At what biaxial strain in the (0001) plane does the band gap of WSnS4 (P-6m2) reach 0.778 eV, within 0.020 eV? We answer this with calculations using HSE06 in VASP. The crystal structures used here had been relaxed beforehand with PBE+D3(BJ). Only the following settings are available for runs: -2.4, -1.2, 0 and +1.2 %.

The run at 0 % comes first and gives 0.523 eV. Too low, but a single point says nothing about the slope. We therefore run at -1.2 %, which gives 0.571 eV. The change was in the right direction but too small. Going further, to -2.4 %, we find 0.786 eV. That is within the tolerance, and the search is complete. If we interpolate between the runs, we find that 0.778 eV itself would be reached near -2.36 %.